Task: find which of 10 crystals that contain lanthanum has a volume per atom of 15.49 Å³, within 0.60 Å³. Volume per atom calculated one candidate at a time with PET-OMat-S in UPET 0.3.1.

Mean atomic mass is available for every candidate:

```
candidate   structure  mean atomic mass (u)
CaLa4CdSe8        I-4                    96
La2ZnPd        P4/mmm                   112
LaGa5Pt        P4/mmm                    98
LaFe2P2        I4/mmm                    63
La4MgS6O       P6_3mc                    66
LaAl2BiO6       Fm-3m                    50
LaNi2SiPb        I4mm                    98
La7Pd3         P6_3mc                   129
LaScAl2O6        Imm2                    33
La2Ga4FeNi       Amm2                    84
```

For crystals that contain lanthanum, earlier results give a trend: where the mean atomic mass is higher, the volume per atom is mostly larger. The choice of candidates follows this.

Run 1, LaScAl2O6: volume per atom 10.53 Å³.

This is too low, so the next candidate has a higher mean atomic mass: LaFe2P2, with 63 u. It gives 15.88 Å³.

Accepted as the crystal looked for. Total: two runs.